Using CP2K and PBE+D3(BJ), the electron affinity is calculated for candidates from a set of 8 films with (11-20) faces that contain sulfur, one at a time, until a value within 0.1 eV of 4.3 eV is found. Prior to these calculations, all structures were relaxed with PBEsol. Earlier calculations give the following values of band gap for the candidates.

| candidate | crystal structure | film | band gap (eV) |
|---|---|---|---|
| Cd2HgSeS2(11-20) | P3m1 | 6.3 Å | 1.4 |
| Zn3HgS4(11-20) | P3m1 | 3.9 Å | 2.6 |
| ZnS(11-20) | wurtzite | 7.6 Å | 2.8 |
| Zn2SeS(11-20) | R3m | 7.8 Å | 2.2 |
| Zn3TeSeS(11-20) | P3m1 | 8.1 Å | 2.0 |
| ZnSiCS(11-20) | R3m | 8.2 Å | 0.8 |
| Hg2SeS(11-20) | P3m1 | 6.4 Å | 1.3 |
| CdZnS2(11-20) | R3m | 7.9 Å | 2.1 |

In earlier results for films with (11-20) faces that contain sulfur, crystals with a larger band gap mostly had a smaller electron affinity, and this is used to direct the search.

For Zn3HgS4(11-20), the first crystal calculated, the electron affinity comes out as 3.6 eV.

The value is too low. Hg2SeS(11-20), with its smaller band gap of 1.3 eV, is calculated next and yields 4.3 eV.

This crystal is the one sought, and the search ends.